The band gap of Zr2Cd2P3Cl3 (C2/m) is to reach 0.800 eV within 0.001 eV. The strain along [001] under uniaxial stress needed is found by calculations with PBE+D3(BJ) in the unnamed plane-wave code. Runs are possible only at 0, +1, +2 and +3 %.

Run 1 at 0 %: 0.803 eV. +1 % is tried next, as the first run, made at the outermost setting, came out too high and left settings on one side only. Result: 0.800 eV. The search is complete after two runs, as this result lies within tolerance.